Picking one of the crystals of space group P2/c by its maximum zone-centre phonon frequency without LO shift

Goal: a maximum zone-centre phonon frequency without LO shift of 301.6 cm⁻¹, within 20.0 cm⁻¹, among 13 crystals of space group P2/c. Method: MACE-MPA-0 in MACE 0.3.16, applied to one candidate after another.

The volume per atom of every candidate is known from earlier calculations. Here they are.

| candidate | volume per atom (Å³) |
|---|---|
| CaMgZnN2 | 12.931 |
| HfWSi4 | 14.695 |
| TiNiSi4 | 13.303 |
| HfTaSi4 | 15.251 |
| ZrNiSi4 | 15.333 |
| TiVSi4 | 13.222 |
| HfNiSi4 | 15.117 |
| TaGaO4 | 10.989 |
| MgZnPbN2 | 14.783 |
| ZrHfSi4 | 16.215 |
| ZnTeO4 | 11.731 |
| LiAuTe4 | 30.180 |
| VWO4 | 11.432 |

The trend holds within crystals of space group P2/c. Earlier results link a larger volume per atom to a lower maximum zone-centre phonon frequency without LO shift in most cases. So the volume per atom guides the choice.

1. The search begins with TiNiSi4, which gives 403.1 cm⁻¹.
2. Above the target, so we move to a larger volume per atom. ZrHfSi4 (16.215 Å³) yields 290.9 cm⁻¹.

This is the crystal we wanted. No further candidates are needed.